The task is to find which of 11 crystals of four elements has a density of 7.57 g/cm³, to within 0.20 g/cm³. We work through the candidates one by one. The calculations use MACE-MPA-0 in MACE.

Below is the known mean atomic mass for each candidate.

| candidate | structure | mean atomic mass (u) |
|---|---|---|
| Ca2VBiO6 | I4/m | 43.61 |
| Zn2Cd3GeO6 | P3m1 | 53.05 |
| SmGa2FeNi | I-4m2 | 80.87 |
| AlIn2AsN2 | Pm | 59.93 |
| CoPtRuSi6 | Cmcm | 58.18 |
| ZrHf2SiO8 | I-42m | 50.36 |
| In4AsP2N | R3m | 76.27 |
| Hf12CoAgBi4 | P-62m | 174.70 |
| LiNb2AlO6 | Pmm2 | 31.57 |
| MgAg2GeSe4 | Aem2 | 78.57 |
| Lu2CoRu5B4 | Cmmm | 79.79 |

The choice was guided by earlier results for crystals of four elements. In that group, those with a higher mean atomic mass mostly have a higher density. First we calculate MgAg2GeSe4. It gives 4.80 g/cm³. This is too low. So we pick a crystal with a higher mean atomic mass: SmGa2FeNi, with 80.87 u. It gives 7.74 g/cm³. That matches the target of 7.57 g/cm³ within the tolerance. The search ends with this crystal.